Among 9 crystals of space group P6_3/mmc, a crystal with a density of 5.80 g/cm³, within 0.20 g/cm³, is sought. Each density comes from an HSE06 calculation in VASP 6.6.1, done one candidate after another. Each candidate's mean atomic mass is known beforehand and shown in the table below.

| candidate | mean atomic mass (u) |
|---|---|
| NaBeBi | 80.33 |
| YAgO2 | 57.19 |
| NaBeSb | 51.25 |
| AlAgO2 | 41.71 |
| TiO2 | 26.62 |
| NaBeP | 20.99 |
| LaAgO2 | 69.69 |
| KTaO2 | 63.01 |
| NaBeAs | 35.64 |

Earlier results for crystals of space group P6_3/mmc show that those with a higher mean atomic mass mostly have a higher density, and this guides the choice. The search begins with NaBeAs, which gives 3.16 g/cm³. Since the result is too low, YAgO2 is chosen for its higher mean atomic mass (57.19 u). It gives 5.76 g/cm³. The search is complete, since this crystal's result is within the tolerance.